# Locating a desired value of density among crystals that contain platinum

To find which of 12 crystals that contain platinum reaches a density of 12.3 g/cm³ to within 0.3 g/cm³, candidates were calculated in turn using PBE as implemented in VASP. The following table lists the candidates with their previously known mean atomic masses.

\begin{tabular}{lrr}
\hline
candidate & structure & mean atomic mass (u) \\
\hline
PtGe & CsCl type & 134 \\
Pd5Pt & Pmmm & 121 \\
Ag2PtIr & Pmm2 & 151 \\
FeNi2Pt3 & Pmmm & 126 \\
NiAgPt2 & P4/mmm & 139 \\
FeNi3Pt4 & P4mm & 127 \\
FePt & P4/mmm & 125 \\
Ni3PtSi2Sn2 & Pm & 83 \\
MgHfFe2Pt2 & Imm2 & 117 \\
Fe2Co2NiPt & P4mm & 81 \\
PdPtTe2 & R3m & 139 \\
VPtSi & half-Heusler & 91 \\
\hline
\end{tabular}

For crystals that contain platinum, earlier calculations indicate that the density is mostly higher where the mean atomic mass is higher. The search made use of this.

1. A calculation for FePt, the first candidate, yields 14.9 g/cm³.
2. Since the value exceeds the target, the next candidate is VPtSi, whose mean atomic mass is lower at 91 u. Its result is 9.2 g/cm³.
3. A straight line through the last two results puts the target at a mean atomic mass of about 109 u. Of the remaining candidates, MgHfFe2Pt2 comes closest with 117 u, and it gives 12.4 g/cm³.

Its result meets the target of 12.3 g/cm³ within the tolerance, which identifies it as the crystal sought.